**The minimum direct gap of Mg3CdS4 (P-43m) as a function of biaxial strain in the (111) plane**

I looked for the biaxial strain in the (111) plane at which Mg3CdS4 (P-43m) has a minimum direct gap of 4.640 eV, allowing 0.010 eV either way, and used GLLB-SC in GPAW 26.7.0 for every run. All structures come from an earlier relaxation with PBEsol, and I used them as they were. Runs can be done at -4.5, -3, -1.5 and 0 % and at no other setting.

The first run, at 0 %, gave 4.899 eV. Starting from the extreme setting gave a result above the target, so there was only one direction left to go. I moved to -1.5 %, and the result was 4.866 eV.

Closer, but not yet there. Going further, to -3 %, gave 4.783 eV. A straight line through the last two runs reaches the target at about -5.6 %. The nearest setting available is -4.5 %, and it gave 4.646 eV. Since this lies within the tolerance, no further runs were needed. The search took four runs in total.